The target is a density of 10.90 g/cm³ for Hf3TiNb2N6 (P-3m1), within 0.01 g/cm³, and the variable to adjust is the biaxial strain in the (0001) plane. Each run was a calculation with PBEsol in VASP. Because the available runs cover just -0.75, 0, +0.75 and +1.5 %, the question can only be answered to the resolution of these settings.

The first run, at 0 %, gives 10.99 g/cm³. It is known that stretching a crystal usually lowers its density. As the result up to this point was too high, this pointed towards +0.75 %, which gave 10.90 g/cm³. This is within the tolerance, so the search ended here.